The exercise asked which of 13 crystals that contain selenium had a longitudinal speed of sound of 3.6 km/s, within 0.1 km/s. The longitudinal speed of sound was calculated with SevenNet-l3i5 in SevenNet 0.13.0, one candidate at a time. The table below listed the candidates with their mean atomic mass, which was known before the search began.

```json
[
  {"candidate": "Ga3In3Te5Se", "structure": "Pm", "mean atomic mass (u)": 106},
  {"candidate": "Sn2Te3Se", "structure": "R-3m", "mean atomic mass (u)": 117},
  {"candidate": "VSbSe4", "structure": "Imma", "mean atomic mass (u)": 81},
  {"candidate": "Pb2SeS", "structure": "P4/mmm", "mean atomic mass (u)": 131},
  {"candidate": "Zn4HgTeSe4", "structure": "Imm2", "mean atomic mass (u)": 91},
  {"candidate": "TiFeCu2Se4", "structure": "I-42m", "mean atomic mass (u)": 68},
  {"candidate": "Mg2ZnCdSe4", "structure": "C2/m", "mean atomic mass (u)": 68},
  {"candidate": "Pb2SeS", "structure": "C2/m", "mean atomic mass (u)": 131},
  {"candidate": "Sc2GeTe2Se2", "structure": "R-3m", "mean atomic mass (u)": 82},
  {"candidate": "MnBeSe2", "structure": "P-4m2", "mean atomic mass (u)": 55},
  {"candidate": "Zn7Se5S2", "structure": "R3m", "mean atomic mass (u)": 65},
  {"candidate": "ScGa2InSe6", "structure": "P-3m1", "mean atomic mass (u)": 77},
  {"candidate": "GaCdSbSe", "structure": "R3m", "mean atomic mass (u)": 96}
]
```

Among crystals that contain selenium, earlier results showed that the longitudinal speed of sound was mostly lower where the mean atomic mass was higher. The search followed this trend.

1. The first candidate was Sn2Te3Se, whose longitudinal speed of sound came out as 2.3 km/s.
2. The last value fell short of the target, so ScGa2InSe6, with its lower mean atomic mass of 77 u, was calculated next, giving 2.7 km/s.
3. The value lay below the target, so the search moved to a lower mean atomic mass. For MnBeSe2, with 55 u, the calculation gave 4.9 km/s.
4. Since the last result was too high, a candidate with a higher mean atomic mass was taken. For TiFeCu2Se4 (68 u), 3.5 km/s was obtained.

This crystal met the target within the tolerance, and the search ended after four runs.